## On the biaxial strain in the (10-10) plane required for a given density of CdHgS2 (P3m1)

The task is to find the biaxial strain in the (10-10) plane at which the density of CdHgS2 (P3m1) reaches 6.463 g/cm³, within 0.010 g/cm³. This is answered by calculations with Stillinger-Weber in LAMMPS. Runs are possible at -3.6, -2.4, -1.2 and 0 %, and at no intermediate or other setting.

The initial calculation at 0 % yields 6.266 g/cm³. With the value too low, the choice of the next setting follows from physics: stretching a crystal usually lowers its density. The run at -1.2 % gives 6.361 g/cm³.

Drawing a straight line through the last two points puts the target near -2.5 %. The next run is therefore made at -2.4 %, the nearest available setting, and gives 6.457 g/cm³. This is within the tolerance, and the search ends here.

For reference, all runs are collected in the following table in the sequence in which they were made.

| strain (%) | density (g/cm³) |
|---|---|
| 0 | 6.266 |
| -1.2 | 6.361 |
| -2.4 | 6.457 |